### Selecting among crystals that contain oxygen by minimum direct gap

This section records a search among 14 crystals that contain oxygen for one with a minimum direct gap of 3.472 eV, with a tolerance of 0.100 eV. Candidates are calculated one after another with PBE using SIESTA 5.4.2.

Previous calculations give the formation energy for each of the candidates. These values are set out in the table that follows.

```
candidate	structure	formation energy (eV/atom)
Mg2ZnCdO4	Cm	-1.949
SrAgOF	P4/nmm	-2.115
Sr2CaTi3O9	Cmmm	-3.270
In2Cd3SiO8	Cm	-1.483
KLiMoO4	Cm	-2.122
Y2O3	Ia-3	-3.671
ZnBeO2	P3m1	-1.971
Zr2GeO6	P-3m1	-2.575
Mg2SnO4	Pbam	-2.211
NaNbSO2	P4/mmm	-1.986
Zr3Hf2O10	I4/mmm	-3.542
Sc2Ga2SiO8	C2/m	-2.646
BaSrHf2O6	Fm-3m	-3.462
ZrSO5	Pnma	-2.133
```

The choice is guided by earlier results for crystals that contain oxygen: within that group, those with a higher formation energy mostly show a smaller minimum direct gap.

First, Sc2Ga2SiO8 is calculated, giving a minimum direct gap of 2.991 eV. The value is too low. A crystal with a lower formation energy is taken next, Sr2CaTi3O9 (-3.270 eV/atom), and gives 2.107 eV. This goes against the rule of thumb: Sr2CaTi3O9 lies further from the target, showing that formation energy is not the whole story. The search goes on. Since the result falls short of the target, Y2O3 is chosen next for its lower formation energy of -3.671 eV/atom. Its value is 4.160 eV. Joining the last two results by a straight line gives a formation energy of about -3.537 eV/atom for the target. Zr3Hf2O10, with -3.542 eV/atom, is the closest of those remaining and gives 3.427 eV. This is the crystal sought, as its value is close enough to 3.472 eV.